Crystals of space group Imm2 that contain nitrogen: a search by shear modulus

Which of 11 crystals of space group Imm2 that contain nitrogen has a shear modulus of 160 GPa, within 4 GPa? The shear modulus is calculated for one candidate at a time, with MACE-MPA-0 in MACE 0.3.16.

Earlier calculations provide the volume per atom. The table shows it for each candidate.

```json
[
  {"candidate": "ZrHfTiN3", "volume per atom (Å³)": 11.27},
  {"candidate": "HfTi3NbN5", "volume per atom (Å³)": 10.34},
  {"candidate": "TiV2W3N6", "volume per atom (Å³)": 9.48},
  {"candidate": "Hf2Ti2TaN5", "volume per atom (Å³)": 10.75},
  {"candidate": "Nb2V2CN3", "volume per atom (Å³)": 10.11},
  {"candidate": "Hf2Ti3C2N3", "volume per atom (Å³)": 10.74},
  {"candidate": "Zr3MoN2", "volume per atom (Å³)": 15.27},
  {"candidate": "B3PN2", "volume per atom (Å³)": 8.08},
  {"candidate": "Al3P2N", "volume per atom (Å³)": 16.74},
  {"candidate": "Zr3Sn3N8", "volume per atom (Å³)": 13.77},
  {"candidate": "Al3Ga2AsN4", "volume per atom (Å³)": 13.09}
]
```

Among crystals of space group Imm2 that contain nitrogen, earlier results link volume per atom and shear modulus. A larger volume per atom mostly means a lower shear modulus. We pick candidates on that basis.

Start with ZrHfTiN3. The result is 129 GPa. Too low. Next is TiV2W3N6, whose volume per atom is smaller (9.48 Å³). The result is 158 GPa. This crystal matches the target. The search ends.